# Setting the band gap of InAlN2 (P3m1) through the strain along [0001] under uniaxial stress

At which strain along [0001] under uniaxial stress does the band gap of InAlN2 (P3m1) reach 1.19 eV, within 0.02 eV? Answered by HSE06@PBE calculations in GPAW. The input structures are PBEsol relaxed structures. Only -1.5, 0, +1.5 and +3 % are available as settings.

At +3 % the result is 1.07 eV. With the first run at an end of the range and its value too low, only one direction is left. Running 0 % gives 1.30 eV. By a linear estimate the target lies at about +1.4 %. Next run at +1.5 %, the nearest setting: 1.19 eV. This lies within tolerance. No further runs are needed.